**Cu2AgAu (Pmm2): finding the biaxial strain in the (001) plane that gives the wanted Fermi velocity**

Target: a Fermi velocity of 9.491 ×10⁵ m/s for Cu2AgAu (Pmm2), within 0.010 ×10⁵ m/s. To get there, the biaxial strain in the (001) plane is changed and each run is calculated in Quantum ESPRESSO with PBE+D3. Geometries come from an earlier relaxation with PBEsol. Runs can be done only at -1, -0.5, 0, +0.5 and +1 %.

At 0 % the result is 9.398 ×10⁵ m/s.

With the value below target, the next run goes to −0.5 % to see the trend. It gives 9.490 ×10⁵ m/s. This meets the target of 9.491 ×10⁵ m/s. Search ends.